### A search of crystals that contain titanium for a specified formation energy

Which of 12 crystals that contain titanium has a formation energy of −0.6574 eV/atom, within 0.0900 eV/atom? We calculated the formation energy with PBE in Quantum ESPRESSO, one candidate at a time.

As a starting point, the table below lists the volume per atom of each candidate as obtained in earlier calculations.

| candidate | structure | volume per atom (Å³) |
|---|---|---|
| ScTi2AlO6 | P4/mmm | 10.953 |
| TiAl4Mo | P2/m | 15.556 |
| Ti2SiN | R-3m | 12.646 |
| MgTiCu2O4 | C2/m | 11.671 |
| Ca2TiRuO6 | I4/m | 11.571 |
| TiGeO3 | cubic perovskite | 11.661 |
| CsTiBr3 | P6_3/mmc | 33.239 |
| TiSnSe4 | I-4m2 | 28.719 |
| CaHfTiPbO6 | P-42_1m | 12.824 |
| Ca2TiCrO6 | P4/mmm | 11.227 |
| ZrHfTi2Pb4O12 | Imm2 | 14.177 |
| Ti6Si2B | P-62m | 14.696 |

Earlier results establish a tendency within crystals that contain titanium: those with a larger volume per atom mostly have a higher formation energy. The candidates were chosen with this in mind.

We began with Ti2SiN, for which the formation energy is −1.1224 eV/atom.

Since the result is too low, TiAl4Mo, whose volume per atom is larger at 15.556 Å³, was calculated next, giving −0.3080 eV/atom.

Linear estimation from the two most recent results points to a volume per atom of about 14.308 Å³. Among the remaining crystals, ZrHfTi2Pb4O12, with 14.177 Å³, is closest and gave −2.4070 eV/atom.

A straight line through the two most recent results meets the target at a volume per atom near 15.326 Å³. The nearest remaining candidate, Ti6Si2B with 14.696 Å³, gives −0.6616 eV/atom.

This agrees with the target of −0.6574 eV/atom within the tolerance, so this crystal is the one sought, identified after four runs.